Which of the 15 crystals of space group Cm has a bulk modulus of 323.52 GPa, within 5.00 GPa? We calculate the bulk modulus of one candidate after another with PBE in the unnamed code. We begin from the volumes per atom obtained in earlier calculations, shown for each candidate in the table that follows.

| candidate | volume per atom (Å³) |
|---|---|
| Zn2SiSnO6 | 12.4 |
| Al2GaB3P6 | 16.2 |
| AlInSbP | 28.0 |
| Al6Sb3As2P | 26.2 |
| Ca4LiGaAs4 | 24.5 |
| Si5Sn2C | 20.6 |
| Y2GeSnO7 | 15.3 |
| SiGe2Sn3C6 | 14.0 |
| Ga4In2As3P3 | 24.0 |
| In4Br3Cl | 33.7 |
| MnZnS2 | 20.6 |
| GaIn2P3 | 24.5 |
| TaNb2N3 | 10.9 |
| Li4GeCS6 | 20.4 |
| ScAl2GaIn2N6 | 13.2 |

Within crystals of space group Cm, those with a larger volume per atom have in earlier results mostly shown a lower bulk modulus, so the volume per atom serves as a guide when choosing among the candidates.

Y2GeSnO7 is calculated first, and its bulk modulus is 100.73 GPa. That is too low, so the next candidate should have a smaller volume per atom: TaNb2N3, with 10.9 Å³, which gives 320.43 GPa. The search is thus finished after two runs, since this crystal is the one we set out to find.